Target density: a search among crystals of space group C2 that contain nitrogen

The task is to find a crystal with a density of 6.8 g/cm³, within 0.3 g/cm³, among 10 crystals of space group C2 that contain nitrogen. Calculations run one by one with PBEsol in VASP 6.6.1. Already available for all candidates: the mean atomic mass.

| candidate | mean atomic mass (u) |
|---|---|
| ZrTi5C2N2 | 38 |
| ZrSi2Ge3N8 | 34 |
| Sc2Al2GaInN6 | 34 |
| HfNbN2 | 75 |
| ZrHf2Si2GeN8 | 49 |
| YAlN2 | 36 |
| Ta3Nb3PN5 | 77 |
| Y2ScIn3N6 | 54 |
| ScIn3Bi2N6 | 74 |
| YSc2Al3N6 | 29 |

Known trend for crystals of space group C2 that contain nitrogen: mean atomic mass and density mostly rise together. The choice of candidates follows this. Candidate 1 is ScIn3Bi2N6. The calculated density is 9.0 g/cm³. That is too high. Next comes a crystal with a lower mean atomic mass: Y2ScIn3N6, at 54 u. It gives 7.0 g/cm³. The target was 6.8 g/cm³. This crystal meets it. No further candidates are needed.